Which of 8 crystals that contain vanadium has a density of 6.77 g/cm³, within 0.20 g/cm³? The density is calculated with LDA in SIESTA, one candidate at a time. Each candidate's mean atomic mass, known beforehand, is given below.

```
candidate  structure  mean atomic mass (u)
VPt2Te6         C2/m                   134
BiVO4           Cmmm                    54
VPO4            Cmmm                    24
V6Bi3Sb          R3m                   105
V2C        CdI2 type                    38
VMoSn2O8        Imm2                    43
NbVSn2O8        Immm                    42
Ca2VSbO6        I4/m                    35
```

Earlier results for crystals that contain vanadium suggest that a higher mean atomic mass usually comes with a higher density. The search uses this.

V6Bi3Sb comes first. Its density is 9.86 g/cm³. That is too high, so the next candidate has a lower mean atomic mass: V2C, at 38 u. It gives 6.07 g/cm³. By a straight line through the two latest results, the target lies near a mean atomic mass of 50 u. BiVO4, at 54 u, is nearest and gives 7.11 g/cm³. The last two results, joined by a straight line, reach the target at a mean atomic mass of about 49 u. Of those left, VMoSn2O8 (43 u) is closest. It gives 6.29 g/cm³. The search ends here without a match. Going by the results so far and the search rule, the wanted crystal should have a mean atomic mass between 43 u and 54 u. None of the untried candidates falls in that range. The closest result was that of BiVO4, at 7.11 g/cm³.